The aim was to find the biaxial strain in the (001) plane at which the volume per atom of Si3SnO8 (C2) reached 14.57 Å³, within 0.05 Å³. Each run was a PBEsol calculation in VASP. The settings open to the runs were limited to -3.6, -2.4, -1.2 and 0 %.

At -2.4 %, the first result was 14.91 Å³. At this point the result was too high. It is known that stretching a crystal usually gives it more volume, so the search moved to -3.6 %. This gave 14.56 Å³. That value was close enough to 14.57 Å³, and the search stopped there, having taken two runs.